Which of 11 phosphorus-doped crystals has a maximum gap near the Fermi level of 0.90 eV, within 0.07 eV? The maximum gap near the Fermi level is calculated for one candidate at a time with r2SCAN+D3(BJ)-ATM in the unnamed code.

Earlier calculations give the following distances to the site's neighbours for the candidates.

| candidate | crystal structure | defect | mean distance to neighbours (Å) |
|---|---|---|---|
| Ba2LaSbO6 | R-3 | P-doped, cell of 40 atoms | 2.3618 |
| WMo3S8 | Pmm2 | P-doped, cell of 24 atoms | 2.4097 |
| SnSe2 | CdI2 type | P-doped, cell of 27 atoms | 2.5656 |
| InSiTe3 | P-31m | P-doped, cell of 30 atoms | 2.2159 |
| MgO | I4/mmm | P-doped, +0.8% biaxial strain in the (001) plane, cell of 54 atoms | 2.3189 |
| Bi2TeI | R-3m | P-doped, cell of 32 atoms | 2.7308 |
| Sr3Al2O6 | I4/mmm | P-doped, cell of 44 atoms | 2.2294 |
| SiC | zinc blende | P-doped, cell of 54 atoms | 1.8228 |
| TiO2 | Pnma | P-doped, cell of 24 atoms | 2.3947 |
| Zn6TeSe3S2 | P2 | P-doped, cell of 24 atoms | 2.3396 |
| LaCO | C2/m | P-doped, cell of 24 atoms | 1.6173 |

Candidates are selected according to a trend among phosphorus-doped crystals: earlier results show that a larger distance to the site's neighbours mostly goes with a smaller maximum gap near the Fermi level. For P-doped SiC, the first candidate, the maximum gap near the Fermi level comes out as 1.66 eV. To lower the result, P-doped Sr3Al2O6, with a larger distance to the site's neighbours of 2.2294 Å, is calculated next: 1.22 eV. The last two results, joined by a straight line, point to a distance to the site's neighbours near 2.5251 Å. Among those left, P-doped SnSe2 at 2.5656 Å is closest, and it gives 0.22 eV. From the last two results, a linear estimate gives a distance to the site's neighbours of about 2.3370 Å. The closest candidate left is P-doped Zn6TeSe3S2 (2.3396 Å), which gives 0.88 eV. The search ends here, as this crystal fulfils the requirement.